Here we search for the strain along [0001] under uniaxial stress that gives Li (hcp) a Fermi velocity of 7.819 ×10⁵ m/s, within 0.010 ×10⁵ m/s, using PBEsol in the unnamed plane-wave code. Only the settings -3, -1.5, 0, +1.5 and +3 % are available for runs.

A first run at 0 % gives 7.659 ×10⁵ m/s. Too low. To learn which way to move, we run a second time at -1.5 % and get 7.604 ×10⁵ m/s. A straight line through the last two runs reaches the target at about +4.4 %. The nearest available setting is +3 %, which gives 7.819 ×10⁵ m/s. That is close enough to 7.819 ×10⁵ m/s, so we stop.